# Searching among cadmium-doped crystals for a target maximum gap near the Fermi level

Looking for a maximum gap near the Fermi level of 2.96 eV within 0.10 eV among 12 cadmium-doped crystals, calculating one candidate at a time with r2SCAN in the unnamed plane-wave code.

Earlier calculations give the distance to the site's neighbours for all candidates, collected in this table.

| candidate | crystal structure | defect | mean distance to neighbours (Å) |
|---|---|---|---|
| Li2SiO3 | Cmc2_1 | Cd-doped, cell of 36 atoms | 2.36 |
| Sc3In2N5 | R-3m | Cd-doped, cell of 30 atoms | 2.40 |
| ZnCu2SiSe4 | Pmn2_1 | Cd-doped, cell of 32 atoms | 2.64 |
| AlIn5AsP5 | P3m1 | Cd-doped, cell of 48 atoms | 2.59 |
| ZnAg2SiS4 | Pc | Cd-doped, cell of 32 atoms | 2.52 |
| Ba2In2O5 | Ima2 | Cd-doped, cell of 36 atoms | 2.28 |
| TiZnO3 | R-3 | Cd-doped, cell of 40 atoms | 2.25 |
| ZnCu2GeTe4 | I-4 | Cd-doped, cell of 32 atoms | 2.79 |
| AuPS4 | I-4 | Cd-doped, cell of 24 atoms | 2.56 |
| YGaO3 | P6_3cm | Cd-doped, cell of 30 atoms | 2.18 |
| BaCu2O2 | I4_1/amd | Cd-doped, cell of 30 atoms | 2.26 |
| CuBC4N4 | P-43m | Cd-doped, cell of 40 atoms | 2.16 |

In earlier results for cadmium-doped crystals, those with a larger distance to the site's neighbours mostly showed a smaller maximum gap near the Fermi level. So we lean on the distance to the site's neighbours when choosing.

1. First candidate: Cd-doped ZnAg2SiS4, with a maximum gap near the Fermi level of 2.14 eV.
2. That falls short. Trying a smaller distance to the site's neighbours with Cd-doped Sc3In2N5 (2.40 Å) gives 1.66 eV.
3. That went the wrong way for Cd-doped Sc3In2N5. Distance to the site's neighbours clearly isn't the whole story, but the search goes on. Since the value is below the target, Cd-doped CuBC4N4 follows, its distance to the site's neighbours of 2.16 Å being smaller. It returns 3.01 eV.

This one fits 2.96 eV within the tolerance, so the search ends here after three runs.